Which of 10 crystals of three elements has an effective electron mass of 0.57 mₑ, within 0.03 mₑ? This was determined by calculating the effective electron mass of one candidate at a time in GPAW with PW91. Geometries were taken from a previous relaxation with PBE.

Earlier calculations provide minimum direct gap for all candidates, as summarised below.

```
candidate  structure  minimum direct gap (eV)
ScGa3O6           R3                     3.20
Cu3I2Br         Imm2                     0.55
GeSiO3          Amm2                     2.97
Zn5Hg3S8        P3m1                     0.50
HfTiS4            Pc                     0.61
Li2ZnO2       P2_1/c                     2.34
HgPbS2          P3m1                     0.81
CaCO3           R-3c                     5.09
Si2CO6          C222                     6.14
Na4BrCl3      I4/mmm                     4.73
```

The choice was guided by a trend seen in earlier results for crystals of three elements: a larger minimum direct gap mostly comes with a larger effective electron mass.

HgPbS2 was calculated first and gives 0.18 mₑ. As the result is below the target, Li2ZnO2 was chosen next for its larger minimum direct gap (2.34 eV). This gives 0.49 mₑ. A linear estimate from the last two results places the target near a minimum direct gap of 2.73 eV. The closest remaining candidate is GeSiO3, at 2.97 eV, which gives 0.57 mₑ. The result lies within tolerance, so this is the crystal being searched for.